This section finds the pressure at which WMoN2 (P-3m1) has a Fermi velocity of 7.897 ×10⁵ m/s, within 0.020 ×10⁵ m/s. The runs use AM05 in VASP 6.6.1. Runs are available only at 0, 4, 8 and 16 GPa.

Starting at 0 GPa, the value is 7.565 ×10⁵ m/s.

Too low a result at the end of the range leaves only one direction open. The first run gave such a result. The next run therefore uses 8 GPa. It yields 7.734 ×10⁵ m/s.

By a linear estimate from the last two runs, the target lies at about 15.7 GPa. The next run is at 16 GPa, the closest setting. It gives 7.890 ×10⁵ m/s.

This meets the target of 7.897 ×10⁵ m/s within the tolerance. The search is complete.